The question here is the biaxial strain in the (001) plane at which Co4NiPd3 (Amm2) attains a mean nearest-neighbour distance of 2.5350 Å, within 0.0010 Å, and it is answered by calculations with EAM in LAMMPS. Runs could be performed at -3, -2, -1 and 0 % and at no other settings.

A first calculation at 0 % gives 2.5399 Å. Here the value was too high, and stretching a crystal usually moves its atoms apart. The next setting chosen on that basis was -2 %, giving 2.5284 Å. A straight line through the last two runs reaches the target at about -0.9 %. The nearest available setting is -1 %, which gives 2.5347 Å. Since this is within the tolerance of the target value, the search was complete after three runs.